# Which pressure gives MgZnO2 (P-4m2) the required band gap

The task is to find the pressure at which the band gap of MgZnO2 (P-4m2) reaches 1.878 eV, within 0.010 eV. PBEsol calculations in VASP provide the answer. We can run calculations only at 0, 5, 10 and 15 GPa.

Starting at 15 GPa, the result is 2.163 eV. The search opens at the extreme end of the range, and the result there is too high. That leaves settings on one side only. We run 10 GPa next and obtain 2.093 eV. That moves toward the target but falls short, so we continue to 5 GPa and get 1.991 eV. The straight line through the two latest runs hits the target at about −0.5 GPa. We take 0 GPa, the nearest setting, and obtain 1.883 eV. This is close enough to 1.878 eV to meet the tolerance, so no further runs follow.